At which biaxial strain in the (001) plane does the minimum direct gap of HfS3 (P2_1/m) reach 1.057 eV, within 0.002 eV? Answered by LDA calculations in SIESTA. The settings are limited to 0, +1.5, +3 and +4.5 %.

Run 1, at 0 %, gives 0.890 eV. Value too low at the extreme setting of the first run. That leaves settings on one side only. Next: +1.5 %, giving 1.041 eV. The step went the right way but not far enough. +3 % gives 1.054 eV. Still short of the target. Continuing to +4.5 % gives 1.058 eV. This is within tolerance, and the search ends after four runs. Interpolated between the runs, the setting for exactly 1.057 eV is about +4.12 %.